I look among 12 crystals of space group I4_1md for one with a linear thermal expansion coefficient at 300 K of 4.9 ×10⁻⁶/K, within 0.2 ×10⁻⁶/K. Each candidate is calculated separately with PBEsol in VASP 6.6.1.

From earlier calculations I already know the formation energy of every candidate:

| candidate | formation energy (eV/atom) |
|---|---|
| WP | -0.45 |
| LaAlSi | -0.71 |
| TaP | -1.02 |
| SiGeO4 | -2.28 |
| MoP | -0.71 |
| HfSnO4 | -2.67 |
| NbP | -1.10 |
| HfGeO4 | -2.63 |
| LaAlGe | -0.74 |
| RuSiO4 | -1.91 |
| GeSnO4 | -1.74 |
| TaAs | -0.60 |

For crystals of space group I4_1md, a higher formation energy has mostly gone with a larger linear thermal expansion coefficient at 300 K in earlier results, and this guides my choice. For LaAlGe, the first candidate, I get a linear thermal expansion coefficient at 300 K of 11.7 ×10⁻⁶/K. Since the value is too high, I move to HfSnO4, whose formation energy is lower at -2.67 eV/atom. The result is 2.8 ×10⁻⁶/K. From a linear estimate through the last two results, I expect the target near a formation energy of -2.21 eV/atom. The closest remaining candidate is SiGeO4, at -2.28 eV/atom. It yields 5.1 ×10⁻⁶/K. It matches the target of 4.9 ×10⁻⁶/K within the tolerance, so this is the crystal I was looking for.